## Which biaxial strain in the (001) plane gives SrFe2As2 (I4/mmm) the density we want?

Using PET-MAD-S 1.6 in UPET, I look for the biaxial strain in the (001) plane at which the density of SrFe2As2 (I4/mmm) equals 6.374 g/cm³, within 0.006 g/cm³. Keep in mind that the calculations cover just 0, +1, +2 and +3 %. Values in between were not computed.

Starting at 0 %, I obtain 6.452 g/cm³. With the value too high, I look at what we know: stretching a crystal usually lowers its density. This points me to +1 %, and that run gives 6.412 g/cm³. Drawing a straight line through the last two results, I expect the target near +2.0 %. I run the closest available setting, +2 %, and get 6.372 g/cm³. That is within the tolerance, which ends the search.